The question is which of 12 crystals of space group P4/mmm has a density of 7.6 g/cm³, within 0.2 g/cm³. I calculated candidates one at a time using LDA in VASP 6.6.1.

For each candidate the mean atomic mass is already known and given here.

```json
[
  {"candidate": "FeCo2Pd", "mean atomic mass (u)": 70.03},
  {"candidate": "Cr5Mo3", "mean atomic mass (u)": 68.48},
  {"candidate": "SrCaHf2O6", "mean atomic mass (u)": 58.07},
  {"candidate": "InCuTe2", "mean atomic mass (u)": 108.39},
  {"candidate": "TiAl6W", "mean atomic mass (u)": 49.20},
  {"candidate": "NaTaSO2", "mean atomic mass (u)": 53.60},
  {"candidate": "MgCdTeSe", "mean atomic mass (u)": 85.82},
  {"candidate": "AgRu", "mean atomic mass (u)": 104.47},
  {"candidate": "Al2CuRu", "mean atomic mass (u)": 54.64},
  {"candidate": "NbAl5Ni4", "mean atomic mass (u)": 46.26},
  {"candidate": "FePd6Si", "mean atomic mass (u)": 90.31},
  {"candidate": "Ba2HfTiO6", "mean atomic mass (u)": 59.70}
]
```

I chose the next candidate using a trend from earlier results for crystals of space group P4/mmm: where the mean atomic mass is higher, the density is mostly higher as well. For SrCaHf2O6, the first one I calculated, the density is 7.3 g/cm³. Below the target, so I went to a higher mean atomic mass. Ba2HfTiO6 (59.70 u) gives 7.5 g/cm³. This crystal fits the target within the tolerance, and I stopped the search after two runs.